Adjusting the biaxial strain in the (0001) plane to set the band gap of Ga2O3 (R-3c)

In this section, the biaxial strain in the (0001) plane was sought at which the band gap of Ga2O3 (R-3c) reached 3.8 eV to within 0.1 eV. The runs were made with HSE06@PBE in GPAW 26.7.0. The atomic positions and cells had been relaxed with PBEsol before the present calculations were made. Only the settings -3, -1.5, 0, +1.5 and +3 % were open to calculation.

The search began at 0 %, where the value came out at 4.4 eV. As the result lay above the target and the direction was not yet known, a second run was made at +3 %. This gave 3.8 eV. This lay within the tolerance of the target, and the search ended there after two runs.